## Looking through crystals that contain antimony for the right minimum direct gap

Goal: find a crystal among 12 crystals that contain antimony with a minimum direct gap of 2.27 eV ± 0.06 eV. Each candidate gets its own HSE06 run in VASP. The table lists the volume per atom of each candidate, known from previous calculations.

```
candidate       structure  volume per atom (Å³)
Ga4InSb4P             I-4                 27.97
Ba2Ca2BiSbS          I4mm                 35.93
MgSnSbP        I2_12_12_1                 29.25
NbRuSb       half-Heusler                 19.10
CuSiSbS               R3m                 22.14
Al6SbAs4P            P3m1                 23.45
AlSb          zinc blende                 29.37
Na3SbSe4            I-43m                 26.43
InSbF6                R-3                 17.57
GaSb          zinc blende                 28.87
InSb          zinc blende                 35.02
SrMg2Sb2            P-3m1                 30.28
```

The choice leans on earlier results for crystals that contain antimony, where a larger volume per atom has mostly meant a smaller minimum direct gap.

Candidate 1 is InSbF6, with a minimum direct gap of 4.70 eV. That's too high, so next is a crystal with a larger volume per atom: AlSb, at 29.37 Å³. It gives 2.27 eV. That matches the target of 2.27 eV, and the search is done after two runs.